Pressure as a control on the lattice parameter a of LiYZn6P5 (I4mm)

Using LDA in SIESTA, we searched for the pressure giving a lattice parameter a of 3.748 Å for LiYZn6P5 (I4mm), to within 0.001 Å. Only the settings 0, 0.5, 1 and 1.5 GPa were accessible to the calculations.

We started at 0 GPa, which gave 3.756 Å. The result so far was too high. It is known that pressure usually shortens the lattice parameters, so 1 GPa was chosen next and gave 3.740 Å. A straight line through the last two runs reached the target at about 0.50 GPa. The nearest available setting was 0.5 GPa, which gave 3.748 Å. The value was within the tolerance, which ended the search.

The following table records each run in the sequence in which it was performed.

<table>
<tr><th>pressure (GPa)</th><th>a (Å)</th></tr>
<tr><td>0</td><td>3.756</td></tr>
<tr><td>1</td><td>3.740</td></tr>
<tr><td>0.5</td><td>3.748</td></tr>
</table>